### Search over biaxial strain in the (11-20) plane for a target mean nearest-neighbour distance of ZnNiSn2 (P-3m1)

For ZnNiSn2 (P-3m1), the biaxial strain in the (11-20) plane is sought at which the mean nearest-neighbour distance equals 2.5466 Å to within 0.0010 Å. The runs were made in VASP with PBEsol. Only the settings -1.5, -1, -0.5 and 0 % are available for the runs.

A first run was made at -1 %, giving 2.5371 Å.

It is known that stretching a crystal usually moves its atoms apart. As the current value is too low, 0 % is chosen for the next run, and a value of 2.5545 Å is obtained.

The linear estimate based on the last two runs is about -0.45 %. Since -0.5 % is the nearest available setting, it was chosen, giving 2.5459 Å.

This agrees with the target of 2.5466 Å within the tolerance. The search is therefore completed, after three runs.